To find which of 11 crystals of space group Cmm2 that contain molybdenum reaches a maximum zone-centre phonon frequency without LO shift of 209.5 cm⁻¹ within 20.0 cm⁻¹, the maximum zone-centre phonon frequency without LO shift is calculated for one candidate after another with MACE-MPA-0 in MACE. For all candidates, the mean atomic mass is known beforehand:

```
candidate,mean atomic mass (u)
Hf2NbMoC4,74.23
Ta2NbMoC4,74.85
TaW2Mo3,139.41
TiTaMo2,105.18
Zr2V3W4Mo,116.66
Ti2NbMoC4,41.58
TaWMo2,139.17
WMoO6,46.97
TaNbMo2,116.44
NbW2MoC4,75.57
Hf2VMoO8,52.66
```

Earlier results for crystals of space group Cmm2 that contain molybdenum show that those with a higher mean atomic mass mostly have a lower maximum zone-centre phonon frequency without LO shift. This guides the choice. First calculated: Zr2V3W4Mo, at 244.9 cm⁻¹. To bring the value down, TaWMo2 is taken next, with a higher mean atomic mass of 139.17 u. It gives 225.1 cm⁻¹. The target value 209.5 cm⁻¹ is met by this crystal, and the search stops.